Finding the strain along [111] under uniaxial stress that gives WO3 (ReO3 type) its target mean nearest-neighbour distance

At which strain along [111] under uniaxial stress does the mean nearest-neighbour distance of WO3 (ReO3 type) hit 1.9152 Å, within 0.0004 Å? We find out by running PBE calculations in Quantum ESPRESSO. We can run the calculations at -2.4, -1.2, 0, +1.2 and +2.4 % and at no other settings.

Our first run is at +2.4 %. It comes out at 1.9214 Å. So far the result is too high. We know that stretching a crystal usually moves its atoms apart, so that points to +1.2 % as the next setting. It gives 1.9192 Å. From the last two runs, a linear estimate lands at about -1.0 %. The closest setting we can use is -1.2 %. Result: 1.9151 Å. That result is within the tolerance, which wraps up the search after three runs.